**Pressure needed for a chosen lattice parameter b in SrCaZr2O6 (Imm2)**

The lattice parameter b of SrCaZr2O6 (Imm2) should come to 7.835 Å, give or take 0.010 Å. We vary the pressure and compute the lattice parameter b with LDA in VASP. We can only run the calculations at 0, 5, 10, 15 and 20 GPa.

Starting at 15 GPa yields 7.763 Å. So far the result is too low. We know that pressure usually shortens the lattice parameters. This points to 5 GPa, which gives 7.905 Å. A straight line through the last two runs reaches the target near 9.9 GPa. The closest available setting is 10 GPa, which gives 7.830 Å. That matches 7.835 Å within the tolerance, and the search is done.